Runs with HSE06@PBE in GPAW 26.7.0 are used to find the biaxial strain in the (001) plane that brings the band gap of GeSnO4 (Cmmm) to 2.67 eV, within 0.01 eV. The structures were relaxed beforehand with PBEsol. The choice is limited to -0.75, 0, +0.75 and +1.5 %, since runs are possible only there.

Starting at 0 %, the value is 2.76 eV.
This is too high, and one run does not show which way to go, so a second run follows at −0.75 %. It gives 2.85 eV.
A straight line through the last two runs reaches the target at about +0.75 %. The nearest available setting, +0.75 %, gives 2.67 eV.
This meets the target of 2.67 eV within the tolerance after three runs.